The minimum direct gap of Zn4CdS5 (R3m) depends on the strain along [0001] under uniaxial stress. We look for the strain along [0001] under uniaxial stress that gives 1.988 eV, within 0.010 eV. For this we run SCAN calculations in VASP. The crystal structures were relaxed beforehand with PBEsol. The runs are limited to 0, +0.75, +1.5 and +2.25 %.

A first run at 0 % gives 2.126 eV. The first run was made at an extreme setting. Its result was too high. That leaves only the settings on one side. The next choice is +1.5 %, which gives 2.024 eV. A straight line through the last two runs reaches the target at about +2.03 %. The nearest available setting is +2.25 %. It gives 1.966 eV. Here the target of 1.988 eV lies between two neighbouring settings, +1.5 % and +2.25 %. Neither of their results is within the tolerance. Of the two, +2.25 % comes closest, at 1.966 eV. Interpolating linearly, the target would be met at about +1.97 %.